## Finding the biaxial strain in the (100) plane at which Al2GaAs2P (Imm2) reaches a given band gap

We wish to determine the biaxial strain in the (100) plane for which Al2GaAs2P (Imm2) has a band gap of 1.250 eV, allowing a tolerance of 0.030 eV. Each trial is a calculation with PBEsol, carried out in VASP 6.6.1. The admissible settings for a run are -3, -2, -1 and 0 %. No other values can be treated.

A first calculation at 0 % gives a value of 1.334 eV. The first run was made at the extreme setting, and the value obtained is too high. Only settings on one side remain, so -1 % is taken next. It gives 1.265 eV. This value is close enough to 1.250 eV, and the search is complete after two runs.